Ionisation energy among films that contain nitrogen

Search across 11 films that contain nitrogen. Target ionisation energy: 5.25 eV ± 0.06 eV. Each candidate is run with PBEsol in VASP. Before this step, each structure was relaxed with r2SCAN.

For each candidate, band gap is already known from earlier calculations:

| candidate | crystal structure | film | band gap (eV) |
|---|---|---|---|
| NbN(110) | I4_1md | 17.5 Å | 0.25 |
| Al2GaInN4(100) | I-4 | 11.3 Å | 0.46 |
| CsCSN(100) | Pnma | 12.3 Å | 4.19 |
| AlBN2(010) | Pmc2_1 | 20.1 Å | 2.17 |
| CdSiSbN(11-20) | P3m1 | 9.8 Å | 0.68 |
| Sc2InN3(010) | Immm | 9.2 Å | 1.13 |
| P3N5(100) | Imm2 | 5.2 Å | 1.80 |
| ScInN2(11-20) | P3m1 | 5.3 Å | 0.86 |
| B4PN3(010) | Cm | 6.8 Å | 1.12 |
| B2PN(11-20) | R3m | 5.8 Å | 1.13 |
| AlBPN(11-20) | P3m1 | 7.9 Å | 1.70 |

Guide for the selection: in earlier results for films that contain nitrogen, band gaps and ionisation energies mostly rise together.

1. First candidate: CsCSN(100). Ionisation energy: 5.57 eV.
2. This is too high, so a crystal with a smaller band gap comes next: AlBN2(010), whose band gap is 2.17 eV. It gives 5.31 eV.

This crystal meets the target within tolerance. The search stops here.